This section determines, by PBEsol calculations in the unnamed plane-wave code, the pressure for which the lattice parameter c of ScAlO3 (R-3c) is 12.042 Å, within 0.020 Å. Results may be obtained at 0, 5, 10, 15 and 20 GPa, but not at intermediate or other settings.

The initial run is made at 0 GPa and gives 12.432 Å. At this stage the result was too high. It is known that pressure usually shortens the lattice parameters. Accordingly, the search moved to 10 GPa, where the calculated value was 12.165 Å. A linear estimate from the last two runs places the target near 14.6 GPa. The closest available setting is 15 GPa, which gives 12.051 Å. As this is within the tolerance of the target value, no further runs were made. The search required three runs.